### Candidates for a given volume per atom among crystals of space group I4_1/amd

Among 15 crystals of space group I4_1/amd, a crystal with a volume per atom of 5.0 Å³, within 0.8 Å³, is sought. Candidates are calculated one after the other with r2SCAN in the unnamed code.

The mean atomic mass of each candidate is already known and is listed below.

| candidate | mean atomic mass (u) |
|---|---|
| Rb | 85.5 |
| ZrN2 | 39.7 |
| MgH2 | 8.8 |
| Sb | 121.8 |
| V | 50.9 |
| Zr | 91.2 |
| Tl | 204.4 |
| Mo2N | 68.6 |
| Co | 58.9 |
| Fe | 55.8 |
| TlSbO2 | 89.5 |
| C | 12.0 |
| ZrSiO4 | 30.6 |
| HfSiO4 | 45.1 |
| Ge | 72.6 |

In choosing candidates, use is made of earlier results for crystals of space group I4_1/amd, in which a larger volume per atom was mostly found where the mean atomic mass was higher.

A first calculation was made for Zr, giving 23.4 Å³. That is too high, so the next candidate should have a lower mean atomic mass: HfSiO4, with a mean atomic mass of 45.1 u. It gives 10.8 Å³. A linear estimate from the last two results places the target near a mean atomic mass of 23.9 u. The closest remaining candidate is ZrSiO4, at 30.6 u, for which 10.9 Å³ was obtained. The result for ZrSiO4 moved away from the target, against the rule of thumb, so the mean atomic mass is evidently not all that counts. The search was continued. Since the result was too high, C was chosen next for its lower mean atomic mass of 12.0 u. A value of 5.6 Å³ was obtained. The result matches the target, 5.0 Å³, and this crystal is accepted. The search is completed after four runs.